I sought the thickness of a film with (100) faces at which the density of states near the Fermi level of VNi3 (I4/mmm) reaches 1.23 states/eV per atom within 0.02 states/eV per atom, using PBEsol calculations in GPAW. Calculations can be carried out only at the following settings: 3.5, 5.2, 7 and 8.7 Å.

The first run, at 8.7 Å, gave 1.12 states/eV per atom. My first run, at an end of the range of settings, fell short of the target. With every remaining setting on one side of it, I continued with 7 Å and obtained 1.23 states/eV per atom. This lies within the tolerance around the target of 1.23 states/eV per atom, so I ended the search after two runs.